The task is to find the biaxial strain in the (0001) plane that gives MoSe2 (P6_3/mmc) a volume per atom of 19.20 Å³. The result may differ from the target by 0.04 Å³. Each run uses LDA in the unnamed code. The only settings that can be computed are -1.5, -0.75, 0, +0.75 and +1.5 %.

At -1.5 %, the first run gives 18.97 Å³.

The last value was too low. It is known that stretching a crystal usually gives it more volume. We therefore try -0.75 %. With this setting the result is 19.19 Å³. The result lies within the tolerance. The search took two runs in total.